# Picking one of the crystals that contain calcium by its shear modulus

We look for a shear modulus of 52.4 GPa, within 1.0 GPa, among 11 crystals that contain calcium. Each candidate is calculated in turn with PET-OMAD-S in UPET. The mean nearest-neighbour distance of each candidate is known from earlier calculations:

| candidate | structure | mean nearest-neighbour distance (Å) |
|---|---|---|
| Ca3Cd2Hg | P-3m1 | 3.219 |
| Ca3SiS | Pm-3m | 2.805 |
| CaPd2Si2 | I4/mmm | 2.559 |
| CaPd2P2 | I4/mmm | 2.468 |
| CaLaSn6 | P4/mmm | 3.312 |
| Ca2As5P | Cm | 2.529 |
| BaCaPd4Bi4 | I4/mmm | 2.907 |
| CaZrIr4 | F-43m | 2.762 |
| BaCaMg4As4 | P2/m | 2.755 |
| Ca4Cu2PbBi | R-3m | 3.111 |
| CaCd3F8 | Pm-3m | 2.338 |

Among crystals that contain calcium, a larger mean nearest-neighbour distance has mostly gone with a lower shear modulus in earlier results. The search uses this to pick candidates.

Candidate 1 is BaCaMg4As4. The calculation gives 32.5 GPa. Below the target. Next is CaPd2P2, with a mean nearest-neighbour distance of 2.468 Å, which is smaller. The calculation gives 51.7 GPa. Since this lies within the tolerance, the search ends with this crystal.